The question addressed here is what biaxial strain in the (001) plane gives Ti4Nb3Al9 (P4/mmm) a volume per atom of 15.579 Å³, to within 0.030 Å³. Each step is a calculation with PBEsol, carried out in VASP. The available settings are limited to -3, -2, -1 and 0 %.

Starting at 0 %, the value obtained is 15.943 Å³. The current value is too high, and stretching a crystal usually gives it more volume. The search therefore continued with -2 %, which produced 15.586 Å³. As this is close enough to the target of 15.579 Å³, no further runs were needed.